Out of 10 films with (100) faces, which one has an ionisation energy of 4.765 eV, to within 0.060 eV? I calculated the candidates one by one with HSE06@PBE in GPAW 26.7.0. For the structures themselves, a relaxation with PBE was done first, and these calculations start from it.

The table below lists the band gap of each candidate, as known from earlier calculations.

```
candidate      crystal structure              film  band gap (eV)
SiGe4(100)                  C2/m  17.4 Å, H-capped            1.2
Ge4Se5S3(100)                 C2             5.1 Å            1.4
Li2AgSb(100)                Cmcm            12.1 Å            0.7
ZnCd4Te5(100)               Imm2             4.6 Å            2.7
Al3B2P5(100)                Imm2             3.6 Å            2.2
GaInTeSe(100)                 C2             8.4 Å            1.3
CsPbBr3(100)              I4/mcm             8.3 Å            3.4
BaZnPF(100)               P4/nmm             4.2 Å            1.9
MgSiN2(100)               Pna2_1            13.3 Å            3.5
SiGe2(100)                  C2/m  12.0 Å, H-capped            1.5
```

For films with (100) faces, earlier results show that those with a larger band gap mostly have a higher ionisation energy. That helps decide which candidate to try next.

The first candidate is MgSiN2(100), with an ionisation energy of 5.709 eV. Too high, so the next choice is ZnCd4Te5(100), whose band gap is smaller at 2.7 eV. The result is 5.868 eV. The result for ZnCd4Te5(100) moved away from the target, against the rule of thumb, so the band gap is not the only thing that matters here. Since the result is too high, I moved to a crystal with a smaller band gap, namely SiGe2(100) (1.5 eV), which gives 4.734 eV. With this result the crystal counts as a match for 4.765 eV, and no further candidates need to be checked.